Suppose a maximum zone-centre phonon frequency without LO shift of 332 cm⁻¹ is required, within 20 cm⁻¹. Which of 11 crystals that contain gallium provides it? We calculate candidates one at a time, using SevenNet with SevenNet-0.

Before starting, we collect the volume per atom of each candidate from earlier calculations in a table.

```
candidate,structure,volume per atom (Å³)
GaInS2,I222,23.92
Lu2AlGaO6,Cm,12.06
GaFe2Sb,P2_1,14.53
GaFe6Sn,P4/mmm,13.03
GaIn7N8,Pmm2,15.61
AlGaIn2S6,R3,20.39
AlGaO3,I4/mcm,9.90
Y2AlGa2N5,R3m,11.47
AlGaSbAs,Pmm2,26.72
GaIn6As7,R3m,28.81
Ga5InSb6,R3,31.09
```

To guide the choice, we use a trend from earlier results for crystals that contain gallium: those with a larger volume per atom mostly have a lower maximum zone-centre phonon frequency without LO shift. We begin with AlGaO3 and obtain 1188 cm⁻¹. To bring the result down, the search picks a crystal with a larger volume per atom: Ga5InSb6 (31.09 Å³). It gives 180 cm⁻¹. Next, a linear estimate gives a volume per atom of about 27.89 Å³, and GaIn6As7, with 28.81 Å³, is the closest candidate left. It gives 210 cm⁻¹. A straight line through the last two results puts the target at a volume per atom of about 19.54 Å³. Of the remaining candidates, AlGaIn2S6 (20.39 Å³) comes nearest and gives 334 cm⁻¹. Here we have found the crystal in question, and no further run is needed.